There are 10 films that contain nitrogen to choose from. The aim is a band gap of 2.637 eV, within 0.050 eV. Candidates are calculated one after the other with PBE in the unnamed code.

For each candidate, the mean nearest-neighbour distance has already been calculated. We collect these values here.

| candidate | crystal structure | film | mean nearest-neighbour distance (Å) |
|---|---|---|---|
| Ta5Nb10C6N9(10-10) | – | 7 Å, C at the surface | 2.153 |
| AlN(110) | zinc blende | 13.9 Å | 1.873 |
| YSc4N5(100) | C2/m | 9.4 Å | 2.103 |
| HfTiN2(001) | Pmmn | 15.8 Å | 2.177 |
| Sc4InN5(110) | I4/mmm | 4.5 Å | 2.151 |
| Nb2WCN2(11-20) | P3m1 | 4.4 Å | 2.092 |
| Ta3Mo3N4(110) | P4mm | 6.5 Å | 2.093 |
| GaIn3N4(010) | Cm | 3.5 Å | 1.964 |
| TaNb5N6(10-10) | P-62m | 4.4 Å | 2.117 |
| Ga2AsN(11-20) | R3m | 7.3 Å | 2.064 |

Earlier results suggest a rule that holds for films that contain nitrogen. Where the mean nearest-neighbour distance is larger, the band gap is mostly smaller. We follow this rule in choosing candidates. The search starts with Nb2WCN2(11-20), which gives 0.000 eV. Too low. We move to a smaller mean nearest-neighbour distance and select AlN(110), with 1.873 Å. There the value is 2.653 eV. This is the crystal we were looking for.